Task: find the pressure that gives K2NaBiF6 (P4/mmm) a minimum direct gap of 3.272 eV, within 0.008 eV. The answer comes from PBEsol calculations done in VASP. A run can be set up at 0, 1.5, 3 and 6 GPa, but not at any other setting.

The first setting is 3 GPa, and it gives 3.231 eV.

The value is too low. With only one run the direction is unknown, so the next run is at 1.5 GPa. It gives 3.269 eV.

This is within the tolerance. The search is complete.